**Matching a required longitudinal speed of sound within crystals that contain copper**

Among 15 crystals that contain copper, one with a longitudinal speed of sound of 3.86 km/s (tolerance 0.09 km/s) is sought. The longitudinal speed of sound is calculated candidate by candidate using PET-MAD-S 1.6 in UPET. For each candidate, the mean atomic mass is known in advance:

| candidate | mean atomic mass (u) |
|---|---|
| Ti2AlCu (P2_1/m) | 46.57 |
| GaCuO2 (R-3m) | 41.32 |
| Cd2Cu4Si2Te7Se (P1) | 94.21 |
| MgTiCu2Te4 (I-4) | 88.71 |
| AlGaCu2SeS3 (P1) | 49.87 |
| Cu3AuSn4 (C2) | 107.81 |
| Cu2AgSn (Pmmn) | 88.42 |
| LiLaCu2P2 (P-3m1) | 55.81 |
| ScCu2IN2 (P-6m2) | 54.49 |
| Cu3Ag (Cu3Au type) | 74.63 |
| MgCu2GeSe4 (I-42m) | 67.49 |
| AlCuPt2 (I-4m2) | 120.17 |
| ZnCdCu4Sn2S8 (C2) | 57.87 |
| Y4Zn2CuIr (R-3m) | 92.77 |
| TiZnCu2Se2S2 (Fmm2) | 57.80 |

Earlier results for crystals that contain copper show that those with a higher mean atomic mass mostly have a lower longitudinal speed of sound, which guides the choice of candidate.

The first calculation, for Cd2Cu4Si2Te7Se, gives a longitudinal speed of sound of 3.58 km/s. The result falls short of the target, so a crystal with a lower mean atomic mass is needed. Cu2AgSn, with 88.42 u, gives 3.83 km/s. With this result the crystal sought has been found, and the search ends.